Search over pressure for a target lattice parameter c in BaPbNCl (Pmm2)

We want to know the pressure at which BaPbNCl (Pmm2) has a lattice parameter c of 4.793 Å, to within 0.010 Å. The runs below were done with r2SCAN in VASP 6.6.1. Keep in mind that runs exist for 0, 1.5, 3, 4.5 and 6 GPa only.

Starting at 3 GPa, we obtain 4.904 Å.

Given that the value is too high and that pressure usually shortens the lattice parameters, the appropriate next setting is 6 GPa. It yields 4.797 Å.

With this result the target of 4.793 Å is met, and the search ends.